At which strain along [100] under uniaxial stress does the minimum direct gap of RbLiF2 (C2/c) come to 6.36 eV, within 0.01 eV? We answer this with PBEsol calculations in Quantum ESPRESSO. The search is limited to the settings -1, 0, +1 and +2 %.

The first run is at +2 %. It gives 6.33 eV. An extreme setting was tried first. The value there is too low. Only one direction is left open. Setting 0 % is run next. It yields 6.39 eV.

Draw a straight line through the last two points. It meets the target near +1.0 %. At +1 %, the closest setting, we get 6.36 eV. That lies within the tolerance. The search took three runs.